Search over biaxial strain in the (001) plane for a given strain normal to the plane of Nb2W3 (Fmmm)

For Nb2W3 (Fmmm), the biaxial strain in the (001) plane is sought at which the strain normal to the plane equals 2.97 % within 0.30 %. The search uses PBEsol as implemented in VASP 6.6.1. Only the settings -3, -1.5, +1.5 and +3 % are available for these runs.

A first calculation at +1.5 % returns −1.49 %.

The value so far is too low. Since a crystal that is stretched in a plane usually gets thinner across it, the next setting lies on the side this indicates, and −1.5 % gives 1.49 %.

The last two points, joined by a straight line, meet the target at around −3.0 %. Taking the nearest available setting, −3 %, the result is 3.03 %.

With this the target of 2.97 % is met to within tolerance, and no further runs are needed.